The question considered here is which of 8 crystals of space group I-42m reaches a minimum direct gap of 2.92 eV to within 0.09 eV. Calculations in the unnamed plane-wave code with r2SCAN address it, candidate by candidate. Each candidate is listed below together with its mean atomic mass, which is already known.

```
candidate   mean atomic mass (u)
LaYGa2O6                      46
GaCd2AgSe4                    90
TlCd2AgSe4                   107
InCd2AgSe4                    95
NaMg2AlTe4                    76
KMg2InS4                      41
Zn2InCuSe4                    78
CdCu2SiTe4                    97
```

Earlier results for crystals of space group I-42m show that those with a higher mean atomic mass mostly have a smaller minimum direct gap. This tendency guides the choice of candidates here.

The first candidate is GaCd2AgSe4, with a minimum direct gap of 0.89 eV. The result is below the target, which points to a crystal with a lower mean atomic mass. For LaYGa2O6, with a mean atomic mass of 46 u, the value obtained is 4.16 eV. The result is above the target, which points to a crystal with a higher mean atomic mass. For NaMg2AlTe4, with a mean atomic mass of 76 u, the value obtained is 2.87 eV. This crystal is therefore the one that was sought, and the search ends after three runs.